The target is a Fermi velocity of 3.952 ×10⁵ m/s for FePd3 (Cu3Au type), with a tolerance of 0.004 ×10⁵ m/s. We vary the biaxial strain in the (110) plane and compute each setting with r2SCAN in VASP. We first relax all structures with PBEsol and then run the calculations on them. The setup permits runs at 0, +0.8, +1.6 and +2.4 %. No intermediate or further settings enter the calculation.

We begin with a run at +2.4 %. It gives 3.871 ×10⁵ m/s. With the first setting at the edge of the range and its value too low, the search has only one direction to go. It proceeds to +1.6 %, which gives 3.890 ×10⁵ m/s. The last step goes the right way but not far enough, so we continue to +0.8 %. It gives 3.917 ×10⁵ m/s. Drawing a straight line through the last two results, we expect the target at about -0.24 %. The run at 0 %, the nearest setting, yields 3.954 ×10⁵ m/s. The result meets the target of 3.952 ×10⁵ m/s within the tolerance, so the search stops here.